This section concerns the strain along [100] under uniaxial stress needed for the density of Ti2NbC2N (I4mm) to reach 6.270 g/cm³, within a tolerance of 0.010 g/cm³. I ran PET-OMAD-S calculations in UPET at successive settings. Calculations can be carried out only at the following settings: -4.5, -3, -1.5 and 0 %.

The initial calculation at −1.5 % resulted in 6.248 g/cm³. The value obtained so far was too low. Since stretching a crystal usually lowers its density, I chose −3 % as the next setting, which gave 6.298 g/cm³. For the adjacent settings −3 % and −1.5 %, the results enclose 6.270 g/cm³ but remain outside the tolerance. I found the closest agreement for −1.5 %, with 6.248 g/cm³. Linear interpolation between −3 % and −1.5 % suggests that the target corresponds to about −2.2 %.